Which strain along [001] under uniaxial stress brings the volume per atom of Cd2Hg2TeSeS2 (Pm) to a set value

We look for the strain along [001] under uniaxial stress that brings the volume per atom of Cd2Hg2TeSeS2 (Pm) to 30.080 Å³, allowing a deviation of 0.010 Å³. The runs are PBE calculations carried out in CP2K 2026.2. Here the available settings are 0, +0.8, +1.6 and +2.4 %, and results exist for no others.

The search opens with a run at 0 %, which gives 29.945 Å³. The result up to now is too low. It is known that stretching a crystal usually gives it more volume, so the setting should be changed in that sense, and we therefore try +0.8 %, obtaining 30.015 Å³. A linear estimate based on the last two runs gives about +1.54 %. The nearest possible setting, +1.6 %, yields 30.084 Å³. With 30.084 Å³ at +1.6 %, the target of 30.080 Å³ is met, and the search ends after three runs.